Which of 13 crystals that contain sodium has a minimum direct gap of 3.16 eV within 0.20 eV? Candidates are calculated one after the other with PBEsol in the unnamed plane-wave code. Values of formation energy for each candidate, from earlier calculations, are listed below.

```
candidate    structure  formation energy (eV/atom)
Na2BeSnS4          I-4                       −0.90
Na5BrCl4        I4/mmm                       −1.81
NaLaZr2O6         Imm2                       −3.24
NaMgF3            Cmcm                       −3.21
NaLaZr2O6        Fm-3m                       −3.11
Na3Li3CdBr8       C2/m                       −1.52
NaLiGa2Se4      C222_1                       −0.81
Na2MoO4         spinel                       −2.08
NaAlO2            R-3m                       −2.59
Na5AgTe3         P-62m                       −0.63
Na2Nb4O11         C2/m                       −2.59
NaLiS2            P3m1                       −0.88
KNa2AuO2          I4mm                       −1.07
```

In earlier results for crystals that contain sodium, formation energy and minimum direct gap mostly change in opposite directions. Candidates are chosen accordingly.

NaLaZr2O6 (Imm2) is calculated first and gives 3.85 eV.

Too high. Moving to a higher formation energy, the next run is NaAlO2 (formation energy −2.59 eV/atom), with a result of 4.93 eV.

NaAlO2 moved the result away from the target. The formation energy is evidently an incomplete guide, and the search continues. Since the value is above the target, Na3Li3CdBr8 is chosen next for its higher formation energy of −1.52 eV/atom. It yields 3.28 eV.

The result matches the target, which identifies this crystal as the one sought and ends the search.